At which biaxial strain in the (001) plane does the density of Ca3SnO (Pm-3m) reach 3.83 g/cm³, within 0.01 g/cm³? We answer this with PBEsol calculations in SIESTA 5.4.2. Runs can be performed at -1.5, -0.75, 0, +0.75 and +1.5 %, but not at any intermediate setting.

A first run at 0 % gives 3.88 g/cm³. The value we have is too high, and stretching a crystal usually lowers its density. This places the next run at +0.75 %, which returns 3.83 g/cm³. That result meets the target of 3.83 g/cm³ within the tolerance, and we stop after two runs.